MACE-MPA-0 calculations in MACE 0.3.16, one candidate at a time, seek a formation energy of 1.175 eV/atom (within 0.050 eV/atom) among 13 crystals that contain silver.

Values of mean nearest-neighbour distance for the candidates, taken from earlier calculations:

| candidate | structure | mean nearest-neighbour distance (Å) |
|---|---|---|
| GaCd2AgSe2S2 | Fmm2 | 2.46 |
| Ag2Au4Pd3Sb3 | P3m1 | 2.71 |
| CoNi3Ag4 | R3m | 2.66 |
| FeAgAs | P4/nmm | 2.45 |
| CdAgAuSiS4 | I-4 | 2.31 |
| AlCuAg2 | P3m1 | 2.64 |
| AlCo2AgTe4 | I-42m | 2.58 |
| CuAgAuSn | F-43m | 2.86 |
| AgW | CsCl type | 2.79 |
| Ti2InAgO6 | I-42m | 2.05 |
| TlAgTe | Pnma | 3.04 |
| GaAg2BiO4 | P-3m1 | 2.13 |
| AgPtMo2 | Pmm2 | 2.73 |

Among crystals that contain silver, those with a larger mean nearest-neighbour distance have mostly had a higher formation energy in earlier results, and the choice of candidates follows this. Starting with CdAgAuSiS4 gives -0.381 eV/atom. Too low, hence a larger mean nearest-neighbour distance. AgW, at 2.79 Å, gives 1.165 eV/atom. With the result inside the tolerance of the target, this crystal is the one sought. The search took two runs.